# Ba2ZrSnO6 (Fm-3m): finding the right pressure for a target band gap

Task: tune the pressure until Ba2ZrSnO6 (Fm-3m) has a band gap of 4.397 eV, within 0.020 eV. All runs are PBEsol in FLEUR. The structures used here were relaxed with r2SCAN first. The available settings are limited to 0, 1.5, 3 and 4.5 GPa, and the answer must be sought among these.

The first run, at 3 GPa, gives 4.293 eV.

That is too low, and one run doesn't show which way to go, so we tried 4.5 GPa next. It gives 4.393 eV. This falls within the tolerance of the target, and the search ends after two runs.